## Screening crystals of space group P3m1 that contain antimony by minimum direct gap

Which of 10 crystals of space group P3m1 that contain antimony has a minimum direct gap of 0.529 eV, within 0.020 eV? We calculate the minimum direct gap for one candidate at a time with rev-vdW-DF2 in CP2K.

The table below gives the formation energy for each candidate, as obtained in earlier calculations.

```
candidate   formation energy (eV/atom)
GaGe2SbS5                       -0.455
GeBi3SbS7                       -0.433
ScGe2SbS5                       -0.863
ScGe2SbSe5                      -0.685
GeBi3SbTe7                      -0.204
GeBi3SbSe7                      -0.351
Al5InSb6                        -0.169
ScGe2SbTe5                      -0.446
Sc3GeSbSe7                      -1.152
Ag2PbSbI                        -0.130
```

To choose the next candidate, we rely on a trend seen in earlier results for crystals of space group P3m1 that contain antimony: a higher formation energy mostly comes with a smaller minimum direct gap.

For the first candidate, GeBi3SbS7, the calculation gives 0.485 eV.

To bring the result up, we choose GaGe2SbS5, whose formation energy is lower at -0.455 eV/atom. The calculation gives 0.536 eV.

With this result inside the tolerance, the search has found its crystal after two runs.